Calculations with WC in SIESTA determine at which pressure the lattice parameter c of TiWCN (R3m) comes to 14.8556 Å within 0.0090 Å. The available settings are limited to 0, 3, 6 and 12 GPa.

At 0 GPa, the first calculation yields 15.0297 Å. We know that pressure usually shortens the lattice parameters. As the present value is too high, the search continues with 6 GPa and obtains 14.9348 Å. From a straight line through the two most recent runs, the target lies at roughly 11.0 GPa. At 12 GPa, the closest available setting, we find 14.8506 Å. This value is within the tolerance, which ends the search.